The question here is at which strain along [110] under uniaxial stress the volume per atom of Al2SbAs (P-4m2) reaches 25.834 Å³, within 0.020 Å³. We answer it with PBEsol calculations in GPAW 26.7.0. The set of settings that can be run is fixed to -2, -1, 0, +1 and +2 %.

We start at 0 % and get 25.919 Å³.

The result so far is too high. Since stretching a crystal usually gives it more volume, the next run moves to -1 %, which gives 25.835 Å³.

At -1 % we reach 25.835 Å³, so the target is met. In all, two runs were needed.